## Selecting from films with (110) faces by their maximum atomic spin moment

The aim is to find, among 11 films with (110) faces, a crystal whose maximum atomic spin moment is 3.742 μB within 0.100 μB. We calculate one candidate after another, using PBEsol in VASP. All structures used here had first been relaxed with PBE. For each candidate, the density of states near the Fermi level is available from previous calculations and is listed below.

```json
[
  {"candidate": "Fe3C2(110)", "crystal structure": "I4/mmm", "film": "8.0 Å", "DOS within 0.2 eV of the Fermi level (states/eV per atom)": 0.716},
  {"candidate": "MnAlCoCu(110)", "crystal structure": "P4mm", "film": "8.3 Å", "DOS within 0.2 eV of the Fermi level (states/eV per atom)": 0.601},
  {"candidate": "FeRh(110)", "crystal structure": "CsCl type", "film": "12.8 Å", "DOS within 0.2 eV of the Fermi level (states/eV per atom)": 0.921},
  {"candidate": "Fe3Ni2(110)", "crystal structure": "I4/mmm", "film": "7.1 Å", "DOS within 0.2 eV of the Fermi level (states/eV per atom)": 1.069},
  {"candidate": "BeCo(110)", "crystal structure": "CsCl type", "film": "11.0 Å", "DOS within 0.2 eV of the Fermi level (states/eV per atom)": 1.046},
  {"candidate": "Al2CoRh(110)", "crystal structure": "P4/mmm", "film": "4.2 Å", "DOS within 0.2 eV of the Fermi level (states/eV per atom)": 0.949},
  {"candidate": "FeMo(110)", "crystal structure": "–", "film": "9 Å, Fe at the surface", "DOS within 0.2 eV of the Fermi level (states/eV per atom)": 1.060},
  {"candidate": "CrAu4(110)", "crystal structure": "I4/m", "film": "13.8 Å", "DOS within 0.2 eV of the Fermi level (states/eV per atom)": 0.478},
  {"candidate": "FeCo2Ge(110)", "crystal structure": "Heusler", "film": "8.1 Å", "DOS within 0.2 eV of the Fermi level (states/eV per atom)": 0.571},
  {"candidate": "MnNiAs(110)", "crystal structure": "half-Heusler", "film": "10.0 Å", "DOS within 0.2 eV of the Fermi level (states/eV per atom)": 0.389},
  {"candidate": "ZrCrRu2(110)", "crystal structure": "P4/mmm", "film": "8.9 Å", "DOS within 0.2 eV of the Fermi level (states/eV per atom)": 1.306}
]
```

Previous results for films with (110) faces point to a simple trend, in which those with a higher density of states near the Fermi level mostly have a smaller maximum atomic spin moment. The choice of candidates follows this trend.

Our first choice is FeRh(110). Its maximum atomic spin moment is 3.242 μB. To bring the result up, we choose Fe3C2(110), whose density of states near the Fermi level is lower at 0.716 states/eV per atom. The calculation gives 2.176 μB. For Fe3C2(110) the result moved the wrong way, against the rule of thumb, which shows that the density of states near the Fermi level does not settle everything. The search continues. To bring the result up, we choose MnNiAs(110), whose density of states near the Fermi level is lower at 0.389 states/eV per atom. The calculation gives 3.813 μB. Its value matches the target of 3.742 μB within the tolerance, so this is the crystal the search was meant to find.